Goal: among 13 crystals of two elements, find one whose effective hole mass is 0.81 mₑ, allowing 0.08 mₑ either way. We run PBEsol+D3(BJ) in GPAW 26.7.0 for one candidate at a time.

For each candidate, the minimum direct gap is already known from earlier calculations:

| candidate | minimum direct gap (eV) |
|---|---|
| MgSe (zinc blende) | 2.663 |
| GaN (wurtzite) | 1.840 |
| Cu2O (Pn-3m) | 0.592 |
| NaF (rock salt) | 6.412 |
| AlP (zinc blende) | 3.321 |
| AlSb (wurtzite) | 1.062 |
| CdF2 (fluorite) | 3.405 |
| ZnTe (zinc blende) | 1.444 |
| Al2Te3 (R3) | 0.917 |
| CaCl2 (Pnnm) | 5.329 |
| GaP (zinc blende) | 1.868 |
| MgO (rock salt) | 4.885 |
| CaI2 (Pnnm) | 3.185 |

For crystals of two elements, earlier results suggest that the minimum direct gap and the effective hole mass tend to rise together: a larger minimum direct gap mostly means a larger effective hole mass. That guides which candidate to try.

First up is Al2Te3, with an effective hole mass of 0.39 mₑ.

The result is below the target, so we move to a larger minimum direct gap and try GaN, at 1.840 eV. It gives 0.38 mₑ.

For GaN, the value went the wrong way despite the rule of thumb. Clearly the minimum direct gap does not tell the whole story, but we keep going. Since that falls short, we go for a larger minimum direct gap. MgSe, with a minimum direct gap of 2.663 eV, gives 0.50 mₑ.

A straight line through the last two results puts the target at a minimum direct gap of about 4.789 eV. Of the candidates left, MgO comes nearest (4.885 eV), and it gives 0.85 mₑ.

So this crystal matches within the tolerance, and the search stops here.